**Adjustment of the volume per atom of RbLaIrO4 (I4mm) by variation of biaxial strain in the (100) plane**

This section determines the biaxial strain in the (100) plane required for RbLaIrO4 (I4mm) to reach a volume per atom of 14.75 Å³ within 0.02 Å³. All runs were performed in Quantum ESPRESSO 7.5 at the PBE level. Of all conceivable settings, runs are possible only at -1, 0, +1 and +2 %.

At 0 %, the first calculation yielded 14.53 Å³. It is known that stretching a crystal usually gives it more volume. Because the current value is too low, +1 % was chosen next, and it yielded 14.56 Å³. This moved towards the target without reaching it. Continuing in the same direction, +2 % gave 14.76 Å³. This is within the tolerance of the target, and the search was ended after three runs. Interpolation between the runs indicates that exactly 14.75 Å³ would be reached at about +1.95 %.